The aim is to find which of 12 crystals of space group Pna2_1 has a minimum direct gap of 0.585 eV, within 0.100 eV. The minimum direct gap is calculated for one candidate at a time with r2SCAN in VASP 6.6.1.

Earlier calculations provide the formation energy of all candidates. They are collected in the table below.

| candidate | formation energy (eV/atom) |
|---|---|
| ScAlN2 | -1.7736 |
| MgGeAs2 | -0.3613 |
| MgZnO2 | -2.2988 |
| CdTiO3 | -2.5513 |
| CdP2 | -0.1953 |
| ZnSiN2 | -1.0054 |
| MgGeSb2 | -0.1271 |
| ZnSnN2 | -0.1222 |
| LiAlO2 | -3.0266 |
| LiInSe2 | -1.0585 |
| GaInN2 | -0.3876 |
| ZnGeN2 | -0.3708 |

The candidates are crystals of space group Pna2_1. For such crystals of space group Pna2_1, earlier results link a higher formation energy with a smaller minimum direct gap in most cases. The choice relies on this link. LiInSe2 is calculated first and gives 2.189 eV. The result is too high, so the next candidate has a higher formation energy: ZnSnN2, at -0.1222 eV/atom. It gives 0.544 eV. After two runs, ZnSnN2 gives 0.544 eV and meets the target.